**Selection among crystals of space group I-4 that contain sulfur by minimum optical phonon frequency**

The task is to find, among 8 crystals of space group I-4 that contain sulfur, one with a minimum optical phonon frequency of 95.4 cm⁻¹ ± 1.0 cm⁻¹. The candidates are calculated one after another with PET-MAD-S 1.6+D3(BJ) in UPET.

The following table gives the known mean atomic mass of every candidate.

```
candidate  mean atomic mass (u)
HfTiS4                    59.10
ZnAlBS4                   33.06
InAsS4                    53.00
AlGaAg2S4                 55.09
ZnAlBiS4                  61.37
TiSnS4                    49.14
ZnAlInS4                  47.92
GaAsS4                    45.48
```

For crystals of space group I-4 that contain sulfur, earlier results suggest that a higher mean atomic mass usually comes with a lower minimum optical phonon frequency, so the choice follows that trend.

For AlGaAg2S4, chosen first, the result is 39.2 cm⁻¹. This is too low, so a crystal with a lower mean atomic mass is taken next: ZnAlBS4, with 33.06 u. It gives 125.1 cm⁻¹. The value is too high. Moving to a higher mean atomic mass, we calculate GaAsS4, whose mean atomic mass is 45.48 u, and obtain 99.9 cm⁻¹. The last two points, taken on a straight line, give about 47.70 u as the mean atomic mass for the target. The nearest remaining crystal is ZnAlInS4, at 47.92 u, and it yields 95.1 cm⁻¹. This matches the target of 95.4 cm⁻¹ within the tolerance. The crystal sought has been found.